## Minimum direct gap across crystals that contain arsenic: finding a suitable candidate

Among 12 crystals that contain arsenic, we want the one whose minimum direct gap lies within 0.06 eV of 0.51 eV. We calculate the minimum direct gap for one candidate at a time with PBE+D3, using VASP. Structural relaxation was done separately, with PBEsol, ahead of the calculations reported here.

Each candidate's mean atomic mass is known beforehand and appears in the table below.

```
candidate           mean atomic mass (u)
Sr3As4 (Fdd2)                         80
AlIn4As3P2 (I-4m2)                    77
GaAlAs2 (R3m)                         62
Ga3InAs4 (P-43m)                      78
Al4GaAs5 (I-4)                        55
Al3As2P (I-4m2)                       44
Sr2Ca2As2O (Imm2)                     60
Al3As2P (P3m1)                        44
Al3BAs4 (R3m)                         49
Sr3AsCl3 (Pm-3m)                      63
Ba2CdAs2 (Cmc2_1)                    107
Ga2In2AsP3 (Cm)                       67
```

Among crystals that contain arsenic, a higher mean atomic mass has mostly gone with a smaller minimum direct gap in earlier results, and this guides which candidate to try next.

First up is Al3As2P (I-4m2), with a calculated minimum direct gap of 1.82 eV. To bring the value down toward the target, we try a higher mean atomic mass. Sr3As4, at 80 u, gives 0.80 eV. Too high. We move to a crystal with a higher mean atomic mass, namely Ba2CdAs2 (107 u), which gives 0.49 eV. That meets the requirement, and this crystal is the one the search was after. The search took three runs.